Calculations with SCAN in VASP are used to find, among 11 crystals of space group F-43m, a crystal with a minimum direct gap of 5.62 eV, within 0.10 eV. The candidates are treated one at a time. For each candidate, the mean nearest-neighbour distance has been determined in previous calculations, as summarised in the table below.

| candidate | mean nearest-neighbour distance (Å) |
|---|---|
| CaSO4 | 1.59 |
| HfSiO4 | 1.67 |
| SiGeO4 | 1.62 |
| LaTiAlGeO6 | 2.04 |
| Mg4SiSnO8 | 1.86 |
| BaSrHfTiO6 | 2.16 |
| BaSrHfSnO6 | 2.22 |
| LaTiAlSnO6 | 2.06 |
| Mg4SiGeO8 | 1.81 |
| BaSrHfGeO6 | 2.11 |
| Mg4SiPbO8 | 1.89 |

Among crystals of space group F-43m, a larger mean nearest-neighbour distance has generally been found to accompany a smaller minimum direct gap in earlier results. The selection of candidates is guided accordingly.

1. For BaSrHfGeO6, the first crystal considered, the minimum direct gap comes out as 4.90 eV.
2. This value is too low, so a crystal with a smaller mean nearest-neighbour distance is considered next: LaTiAlGeO6, whose mean nearest-neighbour distance is 2.04 Å. It gives 2.94 eV.
3. Against the expected tendency, LaTiAlGeO6 takes the value further from the target. Evidently, the mean nearest-neighbour distance does not determine the outcome on its own. To raise the result, a candidate with a smaller mean nearest-neighbour distance is selected, namely SiGeO4 (1.62 Å). It yields 5.02 eV.
4. Since the result falls short of the target, the next candidate is chosen with a smaller mean nearest-neighbour distance. This is CaSO4, with a mean nearest-neighbour distance of 1.59 Å, and its calculation yields 5.67 eV.

With this result, the crystal sought has been found, the target of 5.62 eV having been met after four runs.